For Fe (bcc), the biaxial strain in the (001) plane required to bring the Fermi velocity to 4.325 ×10⁵ m/s, within 0.006 ×10⁵ m/s, was established by a series of PBEsol calculations with FLEUR. The structures used here were obtained from a preceding relaxation with LDA. Only the settings -1.6, -0.8, 0, +0.8 and +1.6 % could be sampled in the calculations.

A first run at 0 % gave 4.363 ×10⁵ m/s. The value was too high. To establish the direction of the change, a further run was carried out at -0.8 %, which gave 4.377 ×10⁵ m/s. A straight line through the last two runs reaches the target at about +2.17 %. The nearest available setting, +1.6 %, gave 4.265 ×10⁵ m/s. The target lies between the results at 0 % and +1.6 %, so +0.8 % was chosen next. It gave 4.324 ×10⁵ m/s. The search was completed after four runs, the setting +0.8 % giving 4.324 ×10⁵ m/s, which satisfies the target.